At what biaxial strain in the (0001) plane does the density of ZrTa3Nb4N8 (P3m1) reach 10.595 g/cm³, within 0.020 g/cm³? We answer this with PBE calculations in VASP. Runs are limited to -1, -0.5, 0, +0.5 and +1 %, and no intermediate settings are available.

At 0 %, the starting point, the result is 10.662 g/cm³.
So far the value is too high. It is known that stretching a crystal usually lowers its density. The search therefore moves to +1 %, which gives 10.505 g/cm³.
A linear estimate from the last two results places the target near +0.43 %. We therefore run at +0.5 %, the closest available setting, and obtain 10.583 g/cm³.
This meets the target: at +0.5 % the value is 10.583 g/cm³, after three runs in total.